**What biaxial strain in the (001) plane gives CsSnBrCl2 (P4/mmm) the volume per atom we are after**

At what biaxial strain in the (001) plane does the volume per atom of CsSnBrCl2 (P4/mmm) reach 36.806 Å³, to within 0.090 Å³? Calculations with PET-OMAD-S in UPET answer the question. The choice is limited, as the calculations can be carried out only at 0, +1, +2 and +3 %.

We begin at 0 %, which yields 34.955 Å³.
So far the value is too low. Since stretching a crystal usually gives it more volume, the next setting to try is +2 %, which gives 36.161 Å³.
A linear estimate from the last two runs points to roughly +3.1 %, so the next run is at +3 %, the nearest available, giving 36.787 Å³.
That is within the tolerance, so the search stops here.